Which of 10 crystals of space group P-31m has a minimum optical phonon frequency of 171.7 cm⁻¹, within 4.0 cm⁻¹? To find out, I calculated the minimum optical phonon frequency with PBEsol in the unnamed plane-wave code for one candidate after another. The table below gives the known mean atomic mass of every candidate.

```
candidate   mean atomic mass (u)
FeCo8Ni3                      59
PbSb2O6                       61
Y6O                           78
ZrGe2O6                       37
V6CN2                         38
Mn2FeAs6C6                    46
Co7Ni2                        59
CaCo2O6                       28
Sc6O                          41
Ag2Pd7                       107
```

For crystals of space group P-31m, the earlier data suggest a pattern: the mean atomic mass and the minimum optical phonon frequency mostly move in opposite directions. So when I needed a lower minimum optical phonon frequency, I looked at candidates with a higher mean atomic mass.

First I calculated PbSb2O6 and got 75.1 cm⁻¹. To bring the value up, I turned to a crystal with a lower mean atomic mass. That was CaCo2O6, at 28 u, which gave 178.2 cm⁻¹. From a linear estimate through the last two results, the target lies near a mean atomic mass of 30 u. The closest remaining candidate is ZrGe2O6, at 37 u. It gave 172.3 cm⁻¹. That matches the target of 171.7 cm⁻¹ within the tolerance, which makes this crystal the one sought. The search took three runs.